We are looking for a crystal among 12 crystals of three elements whose volume per atom is 15.07 Å³ to within 0.90 Å³. The volume per atom is calculated for one candidate after another, using MS2 in VASP 6.6.1. To guide the search, we can use the mean atomic mass of each candidate, which is already known and given in the table.

| candidate | mean atomic mass (u) |
|---|---|
| HgSnSe2 (P-4m2) | 119 |
| MgSiO3 (Imm2) | 20 |
| Mg2TlCd (F-43m) | 91 |
| ZrSiC2 (Pmm2) | 36 |
| SiGe2Pb (P-4m2) | 95 |
| Mg2AlTl (F-43m) | 70 |
| ScIn3N4 (Pc) | 56 |
| Ca3BN3 (P4/mmm) | 25 |
| TiMo3N4 (P-6m2) | 49 |
| GaInO3 (R3c) | 47 |
| Hg3Te2Se (I-4m2) | 156 |
| Tl2SnCl6 (Fm-3m) | 82 |

A useful guide here comes from earlier results for crystals of three elements. In these, a higher mean atomic mass is mostly found together with a larger volume per atom, and we chose candidates accordingly.

Our first choice is Hg3Te2Se, with a calculated volume per atom of 32.63 Å³.

That lies above the target, so we move to Tl2SnCl6, which has a lower mean atomic mass of 82 u. The calculation gives 27.79 Å³.

This is too high, so we next take a crystal with a lower mean atomic mass: Ca3BN3, whose mean atomic mass is 25 u. It gives 14.70 Å³.

That matches the target of 15.07 Å³, and so this crystal is the one sought. The search took three runs in total.